The target is a formation energy of 0.4742 eV/atom, within 0.0900 eV/atom, among 11 crystals that contain rhenium. Each candidate's formation energy is calculated in turn with PBEsol in Quantum ESPRESSO. Below is the mean nearest-neighbour distance of each candidate, taken from earlier calculations.

```
candidate  structure  mean nearest-neighbour distance (Å)
ReW2Mo          Ama2                               2.5614
GaCoRe2      Heusler                               2.5739
ReMoO6        P4/mmm                               1.8714
MgRe4O8         R-3m                               2.0703
TiVRe           Imma                               2.6520
MgReBiSb      I4/mmm                               2.9117
GaAuRe2       P4/mmm                               2.6333
Cr3ReSi4          R3                               2.3143
Os7Re          P-6m2                               2.6683
Ba2TiReO6      Fm-3m                               2.1500
ZrHfV2Re2       Pmma                               2.7290
```

Earlier results for crystals that contain rhenium show that those with a larger mean nearest-neighbour distance mostly have a higher formation energy. I used this to choose the candidates. The first candidate is ReW2Mo, with a formation energy of 0.0187 eV/atom. The value is too low, so a larger mean nearest-neighbour distance is needed. ZrHfV2Re2, at 2.7290 Å, gives -0.3864 eV/atom. Against the rule of thumb, ZrHfV2Re2 moved the value away from the target. The mean nearest-neighbour distance evidently does not decide alone. I continued from there. Since the value is too low, the next choice is MgReBiSb, whose mean nearest-neighbour distance is larger at 2.9117 Å. The result is 0.3996 eV/atom. That meets the target of 0.4742 eV/atom, and the search stops after three runs.